The aim is to determine the pressure at which the mean nearest-neighbour distance of Li2TiPbO4 (I-4m2) reaches 2.067 Å to within 0.002 Å. The question is addressed through calculations with PBE in VASP. Runs were possible at 0, 2, 4 and 6 GPa only, and the discussion below is confined to these settings.

As a starting point, the calculation at 6 GPa gives 2.058 Å. At 2 GPa, the calculation gives 2.078 Å. This setting was selected because the preceding value was too low and because pressure usually brings the atoms closer together.

The straight line defined by the last two results crosses the target at roughly 4.2 GPa. The run at 4 GPa, the nearest setting, gives 2.068 Å. This lies within the tolerance, and the search therefore ends after three runs.